We search 13 crystals of two elements for a density of 8.21 g/cm³, within 0.30 g/cm³, running MS2 in GPAW 26.7.0 for one candidate at a time.

The mean atomic mass of each candidate is already known and listed below:

\begin{tabular}{lr}
\hline
candidate & mean atomic mass (u) \\
\hline
AuSn (NiAs type) & 158 \\
NbGe2 (P6\_222) & 79 \\
YP (rock salt) & 60 \\
CaO (rock salt) & 28 \\
TiGe (zinc blende) & 60 \\
SiGe (zinc blende) & 50 \\
GeSe2 (P3\_121) & 77 \\
TiN (rock salt) & 31 \\
SrO (rock salt) & 52 \\
MgO (rock salt) & 20 \\
SnC (rock salt) & 65 \\
HfC (zinc blende) & 95 \\
InN (zinc blende) & 64 \\
\hline
\end{tabular}

Earlier results for crystals of two elements point to a trend. A higher mean atomic mass mostly comes with a higher density, so we pick candidates accordingly.

First up is MgO, which gives 3.58 g/cm³. Because the result is too low, GeSe2 is calculated next. Its mean atomic mass of 77 u is higher, and it yields 4.72 g/cm³. The result is below the target, which points to a crystal with a higher mean atomic mass. For HfC, with a mean atomic mass of 95 u, the value obtained is 10.03 g/cm³. From the last two results, a linear estimate places the target at a mean atomic mass of about 89 u. Among the candidates left, NbGe2 with 79 u is nearest. It gives 8.32 g/cm³. That matches the target within the tolerance. This crystal is the one we were looking for.